### Target volume per atom in crystals of space group Imm2

The task is to find, among 13 crystals of space group Imm2, one with a volume per atom of 29.30 Å³, within 0.70 Å³. Candidates are calculated one by one with PBEsol in VASP 6.6.1.

Already known for all candidates is the mean atomic mass, listed here:

```json
[
  {"candidate": "Sn5TeSe2S2", "mean atomic mass (u)": 94},
  {"candidate": "Y2Ga3Sb5", "mean atomic mass (u)": 100},
  {"candidate": "MgZnCd2Se4", "mean atomic mass (u)": 79},
  {"candidate": "InSb2AsTe4Se2", "mean atomic mass (u)": 110},
  {"candidate": "AlIn2Sb2P", "mean atomic mass (u)": 89},
  {"candidate": "GaIn4Sb3As2", "mean atomic mass (u)": 104},
  {"candidate": "HfSi2Ge2C", "mean atomic mass (u)": 65},
  {"candidate": "AlGa4In2N7", "mean atomic mass (u)": 45},
  {"candidate": "LuYSc2O6", "mean atomic mass (u)": 45},
  {"candidate": "MgZn3CdSe5", "mean atomic mass (u)": 73},
  {"candidate": "Ge9Sn", "mean atomic mass (u)": 77},
  {"candidate": "Mg3CdSn2O8", "mean atomic mass (u)": 39},
  {"candidate": "MgZnCdO3", "mean atomic mass (u)": 42}
]
```

Among crystals of space group Imm2, those with a higher mean atomic mass mostly have a larger volume per atom. We use this trend to choose the next candidate. Mg3CdSn2O8 is calculated first and gives 12.20 Å³. This is too low. The next candidate should have a higher mean atomic mass. Y2Ga3Sb5, at 100 u, gives 29.49 Å³. This crystal meets the target. No further candidates are needed.